### Step by step: choosing the pressure for a wanted density in GaB2PN2 (P3m1)

Suppose we need the density of GaB2PN2 (P3m1) to be 4.598 g/cm³, to within 0.010 g/cm³. At which pressure does that happen? Calculations with PBEsol in VASP 6.6.1 can tell us. In this tutorial, the only settings we can run are 0, 4, 8, 12 and 16 GPa.

To begin, a run at 0 GPa yields 4.300 g/cm³. So far the value is too low. Since pressure raises the density, the next setting should lie on the side this points to, so we try 8 GPa. It gives 4.456 g/cm³. A straight line through the last two runs reaches the target at about 15.3 GPa. The nearest available setting is 16 GPa, which gives 4.599 g/cm³. We are now within the tolerance, which ends the search after three runs.